### Finding the share of O replaced by N that gives Cs2O (R-3m) its wanted gap between filled and empty levels

The task: find the share of O replaced by N that gives Cs2O (R-3m) a gap between filled and empty levels of 0.903 eV, within 0.050 eV. We use PBEsol in VASP 6.6.1. Only the settings 0, 8.33, 14.29 and 25 % are available for a run, and the search stays within them.

At 8.33 %, the first calculation yields 0.267 eV.
The result lies below the target, and one run leaves the direction open. We therefore calculate at 14.29 % and find 0.251 eV.
Since the value moves away from the target, the search continues on the other side at 0 % and finds 0.930 eV.
That is close enough to the target of 0.903 eV, and the search ends here.

The following table collects all the runs from this section in the order of calculation.

| share replaced (%) | gap between filled and empty levels (eV) |
|---|---|
| 8.33 | 0.267 |
| 14.29 | 0.251 |
| 0 | 0.930 |